Calculations with PBE in Quantum ESPRESSO 7.5 are used to find the share of K replaced by Na that brings the lattice parameter a of K2Te (antifluorite) to 7.9916 Å within 0.0400 Å. Only the following settings can be evaluated: 0, 25, 50, 75 and 100 %.

An initial run is made at 75 % and gives 7.5782 Å. This is below the target. As a single run does not show in which direction to move, a second run is made at 25 %. It gives 8.0117 Å. This satisfies the tolerance, and the search is concluded. Interpolated between the runs, the setting for exactly 7.9916 Å is about 27.3 %.